We want the biaxial strain in the plane normal to [001] at which Ta (bcc) has a volume per atom of 17.36 Å³, with a tolerance of 0.03 Å³. Each run is an LDA calculation in the unnamed plane-wave code. Only the following settings can be used in a run: -3, -2, -1.5, 0, +0.5, +1, +1.5, +2, +2.5 and +3 %.

We start at 0 %. The result is 17.23 Å³.
At this point the result is too low. It is known that stretching a crystal usually gives it more volume. Applying this, the next setting is +1 %, and the run gives 17.37 Å³.
This is within the tolerance, so the search ends.
An interpolation between the runs places exactly 17.36 Å³ at about +0.929 %.